The biaxial strain in the (0001) plane that brings HfMoN2 (P3m1) to a chosen mean nearest-neighbour distance

Which biaxial strain in the (0001) plane puts the mean nearest-neighbour distance of HfMoN2 (P3m1) at 2.2386 Å, allowing 0.0008 Å either way? Runs with MACE-MPA-0 in MACE 0.3.16 provide the answer. The calculations could be run only at -2.4, -1.6, -0.8 and 0 %.

The first run, at −0.8 %, gives 2.2346 Å. A known effect guides the next step: stretching a crystal usually moves its atoms apart. The value so far is too low. So the search moves to 0 %. That run gives 2.2386 Å. That counts as a match for 2.2386 Å. The search stops after two runs.